Let us find, among 11 crystals that contain copper, one whose elastic constant C33 is 380.82 GPa within 10.00 GPa. We calculate the candidates one by one with LDA in VASP 6.6.1.

We start from the volume per atom of the candidates, which earlier calculations provide:

\begin{tabular}{lrr}
\hline
candidate & structure & volume per atom (Å³) \\
\hline
Cu5AgCl6 & P3m1 & 18.5 \\
AlCuIr2 & P4/mmm & 12.8 \\
Al2CoCu & P4/mmm & 11.7 \\
AlCuO2 & P6\_3/mmc & 9.7 \\
ScAlCu2O4 & P-3m1 & 11.0 \\
InCuO2 & P6\_3/mmc & 13.3 \\
CuScO2 & R-3m & 12.2 \\
Be2CuAs2 & P-3m1 & 13.7 \\
Al5Ni2Cu2Pt & P3m1 & 13.7 \\
GaCuO2 & P6\_3/mmc & 10.6 \\
CuScO2 & P6\_3/mmc & 12.2 \\
\hline
\end{tabular}

Earlier results for crystals that contain copper show that those with a larger volume per atom mostly have a lower elastic constant C33. We use this to guide the choice. First up is CuScO2 (R-3m), with a result of 429.01 GPa. Since the result exceeds the target, the next candidate has a larger volume per atom. This is AlCuIr2 (12.8 Å³), which gives 374.25 GPa. This crystal fits the target, and the search is done.